Matching a target shear modulus within crystals that contain zinc

Using SevenNet-0 in SevenNet, we compute the shear modulus of 13 crystals that contain zinc one by one until a candidate reaches 79.4 GPa within 3.0 GPa. Earlier calculations provide the mean nearest-neighbour distance of each candidate, listed in the following table.

| candidate | structure | mean nearest-neighbour distance (Å) |
|---|---|---|
| MgZn4O5 | I-4m2 | 2.0005 |
| ZnS | wurtzite | 2.3605 |
| Zn2Al3 | C2/m | 2.7944 |
| Zn2CdHgS4 | P3m1 | 2.4151 |
| MgZnCd2O4 | Pm | 2.0496 |
| MgZn2CdS4 | Cm | 2.4030 |
| CaMg2ZnCd2O6 | Cm | 2.0534 |
| ZnAl2O4 | spinel | 1.9394 |
| Zn2Ga2CdO6 | R3m | 1.9974 |
| ZnBe3O4 | Amm2 | 1.6682 |
| Mg3ZnSi2O8 | R-3m | 1.7992 |
| ZnCd3Te4 | P-43m | 2.7649 |
| CaZnFe4O8 | R3m | 2.0070 |

The choice of candidates follows a trend seen in earlier results for crystals that contain zinc. In these, a larger mean nearest-neighbour distance usually comes with a lower shear modulus.

1. The search begins with CaMg2ZnCd2O6, which yields 27.2 GPa.
2. The result lies below the target, which points to ZnBe3O4 with its smaller mean nearest-neighbour distance of 1.6682 Å. It yields 79.0 GPa.

This crystal is therefore the one we look for, and the search ends.